The aim is to identify, among 9 crystals that contain nitrogen, one with a minimum direct gap of 3.663 eV (within 0.200 eV), calculating candidates one after another with vdW-DF-cx in Quantum ESPRESSO. Structural relaxation had been carried out separately with r2SCAN+rVV10, prior to the calculations reported here. Each candidate's mean atomic mass, known before the search, is shown below.

```
candidate    structure  mean atomic mass (u)
InB2N3            Fmm2                    30
BN            P6_3/mmc                    12
BN               P-6m2                    12
BN            wurtzite                    12
BN         zinc blende                    12
ScB2N3            Fmm2                    18
BN                Fmm2                    12
GaB2N3            Fmm2                    22
AlB2N3            Fmm2                    15
```

In earlier results for crystals that contain nitrogen, a higher mean atomic mass usually came with a smaller minimum direct gap. Candidates were selected with this in mind. Calculation starts with InB2N3, which gives 2.985 eV. Since the value falls short, a candidate with a lower mean atomic mass comes next. That is GaB2N3 (22 u), which gives 3.558 eV. Hence this crystal is the one being looked for, and no further candidates need to be examined.